Tuning the Fermi velocity of Ni2HN (P-4m2) by pressure

At which pressure does the Fermi velocity of Ni2HN (P-4m2) reach 1.78 ×10⁵ m/s, within 0.01 ×10⁵ m/s? I answer this question with calculations using r2SCAN in VASP. The atomic positions and cell shapes are those obtained by an earlier relaxation with PBEsol. Calculations are available only at the following settings: 0, 4, 8 and 16 GPa.

I started the search at 16 GPa, where the value comes out as 1.85 ×10⁵ m/s. I began at one end of the range of settings, and the result there was too high. All remaining candidates lie on the opposite side, so the second run uses 8 GPa. It gives 1.81 ×10⁵ m/s. The direction was right, the distance too small. Going on to 4 GPa, I find 1.78 ×10⁵ m/s. That is close enough to 1.78 ×10⁵ m/s, and the search is complete.